### Selecting from crystals of space group P2/m by shear modulus

The workflow calculates the shear modulus of 15 crystals of space group P2/m, one at a time. It stops when a result lies within 4.00 GPa of 21.88 GPa. The calculations use PET-OMat-S+D3(BJ) in UPET.

Each candidate has a mean nearest-neighbour distance from earlier calculations. These values are collected in the following table.

| candidate | mean nearest-neighbour distance (Å) |
|---|---|
| FeSeS | 2.27 |
| TaAsBr8 | 2.52 |
| ZrPtSe4 | 2.58 |
| MgCdCl4 | 2.54 |
| NaLaMg4P4 | 2.63 |
| ScAgBr4 | 2.68 |
| YSc2InN4 | 2.28 |
| CaCdBr4 | 2.83 |
| Sc2AlIn3N6 | 2.20 |
| Bi2Sb2Te5Se | 3.03 |
| Sc3AlIn2N6 | 2.20 |
| NaLaMg4Sb4 | 2.91 |
| MgPb3I8 | 3.10 |
| ZrHfSe4 | 2.67 |
| Ca2Mg4Se3S3 | 2.69 |

Among crystals of space group P2/m, a larger mean nearest-neighbour distance mostly goes with a lower shear modulus. The search uses this to choose the next candidate. The search starts with Sc3AlIn2N6. The result is 133.19 GPa. The value is too high. NaLaMg4Sb4 is calculated next, because its mean nearest-neighbour distance of 2.91 Å is larger. The result is 24.61 GPa. This is the crystal the search was looking for. It was found after two runs.